We search for the strain along [100] under uniaxial stress at which the density of Nb3Al2Mo3 (Pmm2) equals 8.016 g/cm³ within 0.007 g/cm³, using PBEsol in CP2K. Runs can only be done at -0.8, 0, +0.8 and +1.6 %. Nothing in between is available.

At 0 %, the first calculation yields 8.071 g/cm³. The value so far is too high. Since stretching a crystal usually lowers its density, the next run moves to +0.8 %, which gives 8.036 g/cm³. Joining the last two results by a straight line gives about +1.26 % for the target. At +1.6 %, the nearest setting, the result is 8.001 g/cm³. The target lies between the results for +0.8 % and +1.6 %, two neighbouring settings, but neither result is within the tolerance. The closest is +1.6 %, with 8.001 g/cm³. A straight line between the two results reaches 8.016 g/cm³ at about +1.26 %.